## Sr2VInS6 (Pmm2): determination of the pressure required for a specified volume per atom

The task is to find the pressure at which the volume per atom of Sr2VInS6 (Pmm2) reaches 22.02 Å³, to within 0.20 Å³. Calculations with PET-OMAD-S in UPET 0.3.1 are used to answer it. For this study, calculations are possible at 0, 2, 4 and 8 GPa and at no other setting.

A first calculation at 0 GPa yields 23.87 Å³. Because pressure lowers the volume per atom, a value that is too high points towards 4 GPa. That setting is run next and yields 22.05 Å³. That is close enough to the target, and the search stops at this point.